### Search over share of O replaced by S for a target bulk modulus of ZnO (zinc blende)

This search looked for the share of O replaced by S that brought the bulk modulus of ZnO (zinc blende) to 74 GPa, within 2 GPa, using PBE calculations in GPAW. The calculations could be set up only at the following settings: 0, 25, 50, 75 and 100 %.

At 0 %, the first result was 130 GPa. Starting from an extreme setting gave a value that was too high. With every remaining setting on one side, 25 % was tried next, and the result was 109 GPa. A linear estimate from the last two runs put the target at about 67 %, so the next run was at 75 %, the closest setting available. It gave 80 GPa. This moved toward the target without reaching it, so the search continued in the same direction to 100 %, which gave 70 GPa. The search ended without a match. Settings 75 % and 100 % are neighbours, and their results bracketed 74 GPa, yet both fell outside the tolerance. 100 % came closest at 70 GPa, and linear interpolation placed the target near 90 %.

The table below lists all runs described above, in the order in which they were made.

<table>
<tr><th>share replaced (%)</th><th>bulk modulus (GPa)</th></tr>
<tr><td>0</td><td>130</td></tr>
<tr><td>25</td><td>109</td></tr>
<tr><td>75</td><td>80</td></tr>
<tr><td>100</td><td>70</td></tr>
</table>